Screening crystals of three elements for a chosen shear modulus

Which of 9 crystals of three elements has a shear modulus of 45 GPa, within 4 GPa? To answer this, we calculate the shear modulus of one candidate after another with MACE-MPA-0+D3(BJ) in MACE. Earlier calculations provide the volume per atom for every candidate. These values are collected below.

| candidate | structure | volume per atom (Å³) |
|---|---|---|
| ZrPtS4 | P2/m | 20.289 |
| Cu2ICl | P4mm | 21.368 |
| Sb4Te3S3 | P2_1/m | 28.779 |
| Sb8SeS11 | Pm | 24.302 |
| La2I3Cl3 | Amm2 | 31.838 |
| HfGeO4 | P-42_1m | 10.940 |
| ScInN2 | Imma | 11.893 |
| TiNiSn | half-Heusler | 16.948 |
| LuScO3 | C2/m | 12.015 |

Since earlier results for crystals of three elements show that a larger volume per atom mostly accompanies a lower shear modulus, we let the volume per atom guide the choice.

1. The first calculation, for Sb4Te3S3, yields a shear modulus of 7 GPa.
2. This is too low, so a crystal with a smaller volume per atom is taken next: Cu2ICl, with a volume per atom of 21.368 Å³. It gives 11 GPa.
3. As the result is too low, we proceed to LuScO3, whose volume per atom of 12.015 Å³ is smaller. The calculation gives 48 GPa.

This crystal is therefore the one sought, and the search ends here.